# Matching a target volume per atom within crystals of space group P4/mmm

We screened 13 crystals of space group P4/mmm for a volume per atom of 12.89 Å³, within 0.50 Å³, by calculating one candidate at a time with PBEsol in GPAW 26.7.0.

The previously known mean atomic mass of the candidates is tabulated below.

```
candidate   mean atomic mass (u)
CoNiSi4                       38
Sr2SnPbO6                     60
CsZr2BiO6                     62
ZnPbSeS                       96
RbVO2                         42
CaCuS2                        42
Hg2Pt                        199
LiInTl2Cl6                    74
NbAg2Rh                      103
AlSnAsSe                      75
Al2Cu                         39
CsNaPb2Br6                   105
SnPbSeS                      109
```

Previous results on crystals of space group P4/mmm showed the mean atomic mass and the volume per atom mostly rising together, those with a higher mean atomic mass having a larger volume per atom. This guided the search.

1. The first candidate was CsNaPb2Br6, with a calculated volume per atom of 40.18 Å³.
2. This result was too high, so a crystal with a lower mean atomic mass was taken next: CoNiSi4, with 38 u, gave 12.73 Å³.

The search among crystals ended here, as this candidate matched the target within the tolerance.